Here the task is to find the share of Cd replaced by Hg that brings the mean nearest-neighbour distance of CdO (rock salt) to 2.4087 Å, with a tolerance of 0.0040 Å. The runs are done with HSE06 in the unnamed code. Runs are possible at 0, 25, 50, 75 and 100 %, and at no other settings.

Starting at 25 %, I find 2.3725 Å. Too low, then. I do not yet know which way to move, so I try 50 %, which gives 2.3819 Å. The last step went the right way but not far enough, so I go on to 75 %. This gives 2.4076 Å. This is close enough to the target of 2.4087 Å, and the search ends after three runs.